For Ti2N (rutile), the aim is to locate the biaxial strain in the (001) plane at which the mean nearest-neighbour distance equals 2.0545 Å within 0.0005 Å. The runs below were done with LDA in SIESTA 5.4.2. For this question the available runs cover 0, +1.2, +2.4 and +3.6 % only.

Starting at +3.6 %, the calculation gives 2.0561 Å. Given that stretching a crystal usually moves its atoms apart, a result that is too high calls for a move toward +2.4 %. The run there gives 2.0542 Å. This result lies within the tolerance, and the search ends.